## Determination of the pressure at which ScZnAlC2 (P-4m2) attains a prescribed mean nearest-neighbour distance

This problem asks for the pressure that brings the mean nearest-neighbour distance of ScZnAlC2 (P-4m2) to 2.1762 Å, within 0.0010 Å. Each run is a PBEsol calculation in GPAW 26.7.0. The settings for which runs can be made are limited to 0, 1.5, 3, 4.5 and 6 GPa. Values between or beyond these cannot be calculated.

A first run is made at 0 GPa. It gives 2.1970 Å. The current value is too high. It is known that pressure usually brings the atoms closer together, so the search continues with 1.5 GPa, which yields 2.1899 Å. Taking the last two runs and assuming a straight line, the target is expected near 4.4 GPa. The nearest possible setting is 4.5 GPa, and it gives 2.1768 Å. The target is thus met within the tolerance, and the search concludes after three runs.